## The transverse strain of Co3NiRuSi10 (Cm) as a function of strain along [010] under uniaxial stress, with a search for a target value

At which strain along [010] under uniaxial stress does the transverse strain of Co3NiRuSi10 (Cm) reach -0.3 %, within 0.1 %? I answer this with PET-OMat-S calculations in UPET. Only the settings -2, -1, +1 and +2 % can be calculated here.

The run at +2 % comes first and gives -0.6 %. Because a crystal that is stretched in one direction usually shrinks across it and the current value is too low, the next setting to try is +1 %. It gives -0.3 %. It meets the target of -0.3 % within the tolerance, so I made no further runs.